We want the biaxial strain in the (100) plane that brings the mean nearest-neighbour distance of HfO2 (C2/m) to 1.978 Å, allowing 0.001 Å either way. Calculations with PET-OMAD-S in UPET 0.3.1 settle this. The workflow supports runs at -1.6, -0.8, 0, +0.8 and +1.6 % and at no other settings.

Our first run is at +0.8 % and gives 1.989 Å. With the value too high at this point, the physics helps: stretching a crystal usually moves its atoms apart. Following that, the next setting is -0.8 %, which gave 1.978 Å. This is close enough to the target of 1.978 Å, and the search ends after two runs.